Among 16 crystals that contain copper, I looked for one with a density of 8.022 g/cm³ to within 0.200 g/cm³, running r2SCAN in GPAW 26.7.0 on one candidate after the other.

The table below gives the known mean atomic mass of each candidate.

\begin{tabular}{lr}
\hline
candidate & mean atomic mass (u) \\
\hline
CoCu2SiS4 (I-42m) & 42.79 \\
InCuSeS (Cc) & 72.35 \\
CuAgO (Cmme) & 62.47 \\
ZnCu2Pd (Heusler) & 74.72 \\
Cu12W (Im-3) & 72.80 \\
Al4CuRh (C2/m) & 45.73 \\
AlGaCu2O4 (P-3m1) & 35.97 \\
Cu3AgBr4 (Pm-3m) & 77.27 \\
Cu3SbS4 (P-43m) & 55.08 \\
Cu3Se2 (P4mm) & 69.72 \\
MgCdCu4 (I-4m2) & 65.15 \\
NbAlCuRu (Pmmm) & 71.13 \\
In3Cu2Sn (Amm2) & 98.38 \\
InCuAg2 (P3m1) & 98.53 \\
Hf2ZnCuO6 (R3) & 58.19 \\
MnCu2SnSe4 (I-42m) & 77.08 \\
\hline
\end{tabular}

In earlier results for crystals that contain copper, the mean atomic mass and the density mostly rise together. A higher mean atomic mass therefore points to a higher density, and that guides the choice.

The first candidate is Cu3Se2, with a density of 6.856 g/cm³. The last result lies below the target. Going to a higher mean atomic mass, the choice is Cu3AgBr4 with 77.27 u, giving 6.171 g/cm³. This run on Cu3AgBr4 did not follow the expected trend, so the mean atomic mass is not the only thing that counts. The search continues. To bring the value up, the next candidate has a higher mean atomic mass: In3Cu2Sn (98.38 u). The result is 7.878 g/cm³. With this result inside the tolerance, the search is complete after three runs.